## Finding the thickness of a film with (110) faces at which TaNiSi (half-Heusler) reaches a wanted surface energy

This search targets a surface energy of 2.085 J/m² (within 0.010 J/m²) for TaNiSi (half-Heusler), varying the thickness of a film with (110) faces. All runs use PBEsol in GPAW 26.7.0. Runs can be performed at 4, 6, 7.9 and 9.9 Å, but not at any intermediate setting.

A first run at 4 Å gives 2.328 J/m².

Starting from an extreme setting, the first result came out too high. This leaves the settings on one side only, and the next run, with 7.9 Å, yields 2.081 J/m². This matches the target of 2.085 J/m² within the tolerance, so the search ends.